This section describes a search among 9 crystals of space group P2/m for a density of 7.5 g/cm³ (tolerance 0.1 g/cm³). Candidates were calculated sequentially with r2SCAN+D3(BJ) in VASP 6.6.1. The candidates and their known mean atomic mass are as follows.

```
candidate   mean atomic mass (u)
In4Se3S3                   79.24
TiPtSe4                    93.14
HfTiTe4                   122.79
TaPt2SnSe8                110.13
TaSn3Se8                   97.40
ZrTaSe4                    98.01
TaPt2SnS8                  78.86
NbAlAs2Br2                 71.59
TaPt2SnTe8                142.55
```

For crystals of space group P2/m, earlier calculations indicate that the density is mostly higher where the mean atomic mass is higher. This relation informed the order in which candidates were examined.

1. Starting with NbAlAs2Br2, the calculated density is 5.2 g/cm³.
2. The value lies below the target. The next candidate, HfTiTe4, has a higher mean atomic mass of 122.79 u and yields 7.1 g/cm³.
3. This is too low, so a crystal with a higher mean atomic mass was chosen next: TaPt2SnTe8, with a mean atomic mass of 142.55 u. It gives 8.5 g/cm³.

After three runs, the search was stopped without a match. On the basis of the results obtained and the rule used to guide the search, the crystal sought should have a mean atomic mass between 122.79 u and 142.55 u, but none of the untried candidates falls within this range. The closest value found was that of HfTiTe4, at 7.1 g/cm³.